**Finding the thickness of a film with (11-20) faces that gives Mg4Se3S (P-6m2) a chosen electron affinity**

This section looks for the thickness of a film with (11-20) faces at which the electron affinity of Mg4Se3S (P-6m2) comes to 3.57 eV (to within 0.01 eV). The calculations use LDA in VASP. All structures had first been relaxed with r2SCAN, and the calculations were then done on them. A run may be requested at 4.5, 6.7, 8.9 and 11.1 Å, but not at any other setting.

The first run, at 8.9 Å, gives 3.54 eV. That is too low, and one run does not show which way to go, so a second run is made at 11.1 Å. It gives 3.51 eV. The last step went the wrong way, so the next run is at 4.5 Å, on the other side. It gives 3.60 eV. One result at 4.5 Å and another at 8.9 Å lie on either side of the target, so we take 6.7 Å, which lies between them. The result is 3.57 eV. That is close enough to the target to count, and the search ends here.